## The volume per atom of CoMo2 (fluorite) as a function of pressure: locating a target value

Using MACE-MPA-0 in MACE 0.3.16, we search for the pressure at which the volume per atom of CoMo2 (fluorite) equals 14.8 Å³, give or take 0.1 Å³. Calculations are available only at 0, 2.5, 5 and 10 GPa, so the answer has to be one of these settings.

Starting at 0 GPa, we find 15.5 Å³. At present the result is too high. We know that pressure lowers the volume per atom, and this points towards 5 GPa. That setting gives 15.1 Å³. The linear estimate from the last two runs is about 8.7 GPa. The nearest setting we can use is 10 GPa, giving 14.8 Å³. The result is therefore acceptable and no further runs are needed.